Finding the strain along [001] under uniaxial stress that gives GaAs (zinc blende) a chosen minimum direct gap

Calculations with HSE06 in VASP 6.6.1 are used to find the strain along [001] under uniaxial stress at which GaAs (zinc blende) has a minimum direct gap of 1.40 eV, to within 0.02 eV. The crystal structures had been relaxed with r2SCAN before these calculations. The choice is limited to 0, +1.5, +3 and +4.5 %, because runs were possible only at these settings.

Starting at +3 % gives a value of 1.19 eV.

Too low so far, and with only one run the direction is not known. A second run at 0 % gives 1.39 eV.

The target is reached at 0 %, where the value is 1.39 eV. The search took two runs.